At what biaxial strain in the (010) plane does the mean nearest-neighbour distance of NbW2Mo (Cmm2) reach 2.686 Å, within 0.005 Å? We answer this with calculations using PET-MAD-S 1.6 in UPET. Only the following settings are available for runs: -3, -2, -1 and 0 %.

At 0 %, the starting point, the result is 2.733 Å. Our current result is too high. We know that stretching a crystal usually moves its atoms apart, and this tells us to move to −1 %. There the value is 2.716 Å. A straight line through the last two runs reaches the target at about −2.8 %. The nearest available setting is −3 %, which gives 2.675 Å. If the value changes linearly, the target lies at about −2.5 %. So we take −2 %, the nearest setting, and find 2.700 Å. No setting meets the target of 2.686 Å. Its value lies between the results for the neighbouring settings −3 % and −2 %, but both miss the tolerance. The nearer one is −3 %, which gives 2.675 Å. Interpolating linearly between them, the target would be reached at about −2.6 %.